At which strain along [0001] under uniaxial stress does the minimum direct gap of GaInCu2O4 (P-3m1) reach 2.21 eV, within 0.01 eV? I answer this with G0W0@PBE calculations in VASP 6.6.1. Before these calculations, the structures were relaxed with PBEsol. Only the settings 0, +0.5, +1 and +1.5 % can be calculated here.

I start at +1 %, which gives 2.17 eV.

Too low so far. Since a single run does not fix the direction, I run at +0.5 % as well and get 2.21 eV.

With this, the search is done. The result is within the tolerance, and it took two runs.